The aim was to find the strain along [010] under uniaxial stress that brings the mean nearest-neighbour distance of Mg3ZnCd2Se3S3 (Cm) to 2.4628 Å, within a tolerance of 0.0006 Å, on the basis of r2SCAN calculations carried out in VASP 6.6.1. Runs can be carried out only at -3, -1.5, 0, +1.5 and +3 %, with no intermediate settings.

At 0 %, the initial run returns 2.4587 Å. So far the value is too low. It is known that stretching a crystal usually moves its atoms apart, and the search therefore continues with +1.5 %, for which we obtain 2.4613 Å. The linear estimate based on the last two runs is about +2.4 %, and the closest setting that can be used, +3 %, gives 2.4629 Å. The value is within the tolerance, which ends the search.